Controlling the mean nearest-neighbour distance of MgO (zinc blende) through the thickness of a film with (110) faces

A search was made for the thickness of a film with (110) faces at which the mean nearest-neighbour distance of MgO (zinc blende) equals 1.940 Å to within 0.001 Å, using PBE as implemented in VASP 6.6.1. Calculations are available only at 4.9, 6.5, 8.2 and 9.8 Å, so the search is confined to these settings.

The search begins at 6.5 Å, where the value is 1.923 Å.
To learn how the value responds, a second run at 9.8 Å follows the first, too low, result. It gives 1.946 Å.
As the target lies between the results for 6.5 Å and 9.8 Å, the intermediate setting 8.2 Å was calculated, with the result 1.940 Å.
With 1.940 Å at 8.2 Å, the value agrees with the target of 1.940 Å, which completes the search.

The complete series of runs, in the order in which it was carried out, is given in the following table.

| thickness (Å) | mean nearest-neighbour distance (Å) |
|---|---|
| 6.5 | 1.923 |
| 9.8 | 1.946 |
| 8.2 | 1.940 |